# Which of the crystals that contain magnesium has the bulk modulus we need

To find which of 9 crystals that contain magnesium has a bulk modulus within 3.0 GPa of 33.6 GPa, I calculated the candidates in turn with PBE, using GPAW. The table below lists the formation energy of each candidate, which I took from earlier calculations.

| candidate | formation energy (eV/atom) |
|---|---|
| MgZnF4 (Cmmm) | −2.900 |
| Mg4PI5 (P-62m) | −0.935 |
| CaMgAsI (Pmm2) | −0.924 |
| LaMg (CsCl type) | −0.121 |
| LiMg2Pt (Heusler) | −0.614 |
| Mg4Ag3Au (Im-3m) | −0.351 |
| Mg8SiSn3 (Pm-3m) | −0.171 |
| MgZnF4 (P-42_1m) | −2.901 |
| MgNiF4 (Cmmm) | −2.590 |

Earlier results for crystals that contain magnesium show that those with a higher formation energy mostly have a lower bulk modulus, so I used that to guide my choice.

1. For Mg8SiSn3, my first calculation, I got 43.8 GPa.
2. The result exceeded the target, and a candidate with a higher formation energy was chosen, LaMg at −0.121 eV/atom. This gave 34.7 GPa.

That makes this the crystal I was after, matching 33.6 GPa closely enough.